Screening films with (100) faces by work function

The search covers 14 films with (100) faces and seeks a work function of 5.1 eV, within 0.1 eV. Each step is one PBEsol calculation in Quantum ESPRESSO 7.5. Table: mean nearest-neighbour distance for each candidate, from earlier calculations.

| candidate | crystal structure | film | mean nearest-neighbour distance (Å) |
|---|---|---|---|
| NiIrSi2(100) | Pmn2_1 | 3.4 Å | 2.227 |
| TiCrO4(100) | Cmmm | 6.4 Å | 1.811 |
| MnCoB2(100) | Pmn2_1 | 7.5 Å | 1.929 |
| Zr3Cu2Rh(100) | Cmmm | 9.1 Å | 2.684 |
| Rh5Ru(100) | C2/m | 17.0 Å | 2.628 |
| V5S2O8(100) | – | 11 Å, S at the surface | 1.897 |
| YNiSi3(100) | Cmmm | 3.9 Å | 2.398 |
| MgSc2V2Cd(100) | Cmmm | 3.8 Å | 2.484 |
| WSiGe(100) | I4mm | 6.5 Å | 2.574 |
| CaLi2(100) | I4/mmm | 13.3 Å | 3.165 |
| Li2Sn5(100) | P4/mbm | 10.2 Å | 2.962 |
| TiCd(100) | P4/nmm | 5.7 Å | 2.745 |
| TiSi(100) | Pnma | 12.9 Å | 2.447 |
| Be2Cd3TeS4(100) | I-4m2 | 5.8 Å | 2.283 |

In earlier results for films with (100) faces, mean nearest-neighbour distances and work functions mostly move in opposite directions. A larger mean nearest-neighbour distance thus suggests a smaller work function. Zr3Cu2Rh(100) is calculated first and gives 3.8 eV. To raise the result, the next crystal has a smaller mean nearest-neighbour distance: NiIrSi2(100), 2.227 Å, giving 4.6 eV. The last two results give a linear estimate of about 1.941 Å for the mean nearest-neighbour distance. Among the rest, MnCoB2(100) (1.929 Å) is nearest. It gives 5.1 eV. This is the crystal sought, and the search stops here after three runs.